Finding the pressure that gives Sc (hcp) the wanted Fermi velocity

Here we search for the pressure that gives Sc (hcp) a Fermi velocity of 2.644 ×10⁵ m/s, within 0.010 ×10⁵ m/s. Each run is a calculation with PBEsol in VASP. The available settings are 0, 2, 4 and 6 GPa, and runs can only be done at these values.

The calculation at 0 GPa comes first and gives 2.451 ×10⁵ m/s. Here is what we know so far: the first run used the end of the range, and its value is too low. The remaining settings all lie on one side of it. Trying 4 GPa next, we get 2.650 ×10⁵ m/s. This falls within the tolerance, so the search is finished.